The question here is which of the 12 crystals of three elements comes to a maximum zone-centre phonon frequency without LO shift of 602.01 cm⁻¹, to within 20.00 cm⁻¹. Calculations are done one candidate at a time, with PBEsol in the unnamed code. The candidates and their volumes per atom, as obtained in earlier calculations, are as follows:

<table>
<tr><th>candidate</th><th>volume per atom (Å³)</th></tr>
<tr><td>Al2RuMo5 (P-4m2)</td><td>14.69</td></tr>
<tr><td>Si3Ge9Sn4 (P3m1)</td><td>24.98</td></tr>
<tr><td>Ti4CN3 (Pmmm)</td><td>9.43</td></tr>
<tr><td>NaTiO2 (R-3m)</td><td>10.34</td></tr>
<tr><td>CeNiAs (P6_3/mmc)</td><td>18.52</td></tr>
<tr><td>MgSnP (P4/nmm)</td><td>22.27</td></tr>
<tr><td>RuWO5 (Amm2)</td><td>12.76</td></tr>
<tr><td>Mg2TeSe (I-42d)</td><td>29.54</td></tr>
<tr><td>ZnPbS2 (R-3m)</td><td>20.34</td></tr>
<tr><td>ZrTaB2 (P4/mmm)</td><td>12.92</td></tr>
<tr><td>ThCu2Pb2 (P4/nmm)</td><td>21.64</td></tr>
<tr><td>Na2BrF (R-3m)</td><td>18.81</td></tr>
</table>

Earlier results for crystals of three elements show that those with a larger volume per atom mostly have a lower maximum zone-centre phonon frequency without LO shift, and this guided the choice of candidates.

ThCu2Pb2 is calculated first and gives 219.31 cm⁻¹. To bring the value up, a candidate with a smaller volume per atom is needed. NaTiO2, whose volume per atom is 10.34 Å³, gives 595.52 cm⁻¹. This crystal meets the target within the tolerance, and the search finished after two runs.